## A screen of crystals of space group P-4m2 for a chosen density

Which of 14 crystals of space group P-4m2 has a density of 14.51 g/cm³, within 0.20 g/cm³? Candidates were calculated one after another with SevenNet-l3i5 in SevenNet 0.13.0. The table below lists the known mean atomic mass of each candidate.

```
candidate	mean atomic mass (u)
Al2Ni2CuRu	56
ZnCuS2	48
ZnCdO2	52
La2O3	65
InNiSb2	104
GaInP2	62
HgCdTe2	142
ScGaN2	36
NiPt2IrGe2	131
GaInN2	53
Nb6InPt	108
TaBiO4	76
ZrTiSe4	76
GaInAs2	84
```

Among crystals of space group P-4m2, a higher mean atomic mass has mostly gone with a higher density in earlier results. The search was guided by this relation. The first candidate, GaInP2, gives a density of 4.35 g/cm³. Being too low, the value calls for a higher mean atomic mass. For NiPt2IrGe2, with 131 u, the result is 14.59 g/cm³. Accordingly, this is the crystal being sought, found after two runs.